We look for a crystal with an elastic constant C11 of 234 GPa, give or take 7 GPa, among 9 crystals that contain tin. The elastic constant C11 is computed for one candidate after another, with PET-OMat-S in UPET. The table below lists the mean nearest-neighbour distance for each candidate, taken from earlier calculations.

```
candidate	structure	mean nearest-neighbour distance (Å)
NiCuSnBi	P3m1	2.5919
Cr6SiSnB	P-6	2.2957
Si5Sn3	P-43m	2.4918
LaYCo6Sn4	P6/mmm	2.6623
Zr6Sn2B	P-62m	2.7943
AuSnTeSe	R3m	2.8877
TiCo2Sn	Heusler	2.6347
AgAuSn2	P-3m1	2.8340
MnPd2Sn	Heusler	2.7809
```

Past results for crystals that contain tin point the way: a larger mean nearest-neighbour distance has mostly come with a lower elastic constant C11, and the choice follows from that.

We start with TiCo2Sn, which gives an elastic constant C11 of 260 GPa.

Being too high, this points towards a larger mean nearest-neighbour distance. The candidate MnPd2Sn, with a mean nearest-neighbour distance of 2.7809 Å, gives 125 GPa.

A linear estimate based on the last two results gives a mean nearest-neighbour distance of roughly 2.6629 Å. Among those left, LaYCo6Sn4 is closest at 2.6623 Å. Its result is 191 GPa.

We are closing this search with no hit. Judging by the results so far and the rule we searched by, the mean nearest-neighbour distance of the wanted crystal should lie between 2.6347 Å and 2.6623 Å. None of the untried candidates has a mean nearest-neighbour distance in that interval. The closest was TiCo2Sn, with 260 GPa.